At which strain along [111] under uniaxial stress does the volume per atom of BeSe (zinc blende) come to 16.86 Å³ within 0.02 Å³? This was determined from a series of rSCAN calculations performed with VASP. Runs are available at -3.6, -2.4, -1.2 and 0 % and at no other settings.

At 0 %, the calculated value is 17.14 Å³. The value obtained so far is too high. Since stretching a crystal usually gives it more volume, the next run was made at −2.4 %, which gives 16.86 Å³. As this falls within the tolerance, the search stops, having taken two runs in total.